Finding the biaxial strain in the (001) plane that gives SiO2 (rutile) a chosen band gap

The task is to find the biaxial strain in the (001) plane at which SiO2 (rutile) has a band gap of 6.814 eV, within 0.010 eV. The calculations are carried out with r2SCAN in the unnamed plane-wave code. The runs are restricted to -1.5, -1, -0.5 and 0 %, and no other settings can be used.

The first calculation is made at 0 % and gives 6.539 eV. At the extreme setting the value is too low. With no setting further out to try, the search has to continue on the opposite side, and −1 % is the next candidate. Its result is 6.719 eV. From a straight line through the two most recent points, the target lies near −1.53 %. At −1.5 %, the nearest available setting, the result is 6.813 eV. That is within the tolerance, so the search finishes after three runs.